We search 9 crystals of space group Pmm2 that contain silicon for one whose shear modulus equals 56 GPa within 1 GPa. Each candidate in turn gets a calculation with SevenNet-0 in SevenNet. Earlier calculations provide the following values of the formation energy for the candidates.

\begin{tabular}{lr}
\hline
candidate & formation energy (eV/atom) \\
\hline
Si5Ge6Sn & 0.0099 \\
NiIrSi2 & -0.5675 \\
VWSiN & -0.3637 \\
ZrTiW2Si4 & -0.3810 \\
SiGeSnPb & 0.2658 \\
HfTiW2Si4 & -0.3761 \\
CoNi2PdSi8 & -0.3775 \\
WMoSiN & -0.2753 \\
ZrSi4Ge4SnC2 & 0.1658 \\
\hline
\end{tabular}

Earlier results for crystals of space group Pmm2 that contain silicon show that those with a higher formation energy mostly have a lower shear modulus, and this guides the choice of the next candidate.

1. The search starts with SiGeSnPb, whose shear modulus comes out as 13 GPa.
2. The value falls short, so the search moves to a lower formation energy. NiIrSi2, at −0.5675 eV/atom, returns 57 GPa.

NiIrSi2 meets the target with 57 GPa, after two runs.